The question was at which biaxial strain in the (100) plane Ba2IrO4 (I4/mmm) would have a density of 8.43 g/cm³, to within 0.01 g/cm³. Calculations with PBEsol in the unnamed plane-wave code were used to answer it. Because runs were possible at -0.8, 0, +0.8 and +1.6 % only, the search was restricted to this set of settings.

The search began at +1.6 %, with a result of 8.27 g/cm³.
At this point the value was too low. From physics, stretching a crystal usually lowers its density. Following this, 0 % was run next and gave 8.43 g/cm³.
This met the target of 8.43 g/cm³ within the tolerance, so the search was complete.